Calculations with PBE in VASP 6.6.1 are used to find the biaxial strain in the (010) plane that brings the density of Ga3InN4 (Amm2) to 6.28 g/cm³, within 0.01 g/cm³. Calculations can be done at -1.5, -1, -0.5 and 0 % and at no other setting.

A first calculation at 0 % yields 6.15 g/cm³. It is known that stretching a crystal usually lowers its density. With the current value too low, the search continues at −0.5 %, which yields 6.20 g/cm³. A straight line through the last two runs reaches the target at about −1.30 %. The nearest setting available is −1.5 %, which gives 6.28 g/cm³. The result lies close enough to 6.28 g/cm³, so the search stops after three runs.